To find the biaxial strain in its plane that brings the electron affinity of GeSe (single layer) to 3.726 eV (within 0.020 eV), I ran a series of PBE calculations in GPAW 26.7.0. My runs are limited to 0, +1.5, +3 and +6 %, with nothing in between.

First I tried 0 %. That gives 3.426 eV. A run at one limit of the range gave a value that is too low. The search can only move inward from there. Next comes +3 %, with a result of 3.616 eV. From a linear estimate on the last two runs, the target should be at about +4.7 %. I went with +6 %, the nearest option, and it gives 3.738 eV. That falls inside the tolerance, and the search took three runs in total.

Here are all the runs I just described, in the order I made them:

```
strain (%)  electron affinity (eV)
0                            3.426
3                            3.616
6                            3.738
```